At which pressure does the minimum direct gap of BaTiO3 (R3m) come to 2.36 eV, within 0.03 eV? We answer this with PW91 calculations in SIESTA 5.4.2. The settings we can compute are limited to 0, 2.5, 5 and 7.5 GPa.

To begin with, we calculate at 0 GPa and get 2.96 eV. A first run at the outermost setting gave a value that was too high. The only way to go from there is toward the other end, so we tried 2.5 GPa next and got 2.76 eV. The linear estimate from the last two runs is about 7.5 GPa. The nearest setting we can use is 7.5 GPa, and it gives 2.35 eV. With that, the result is within the tolerance and the search is done.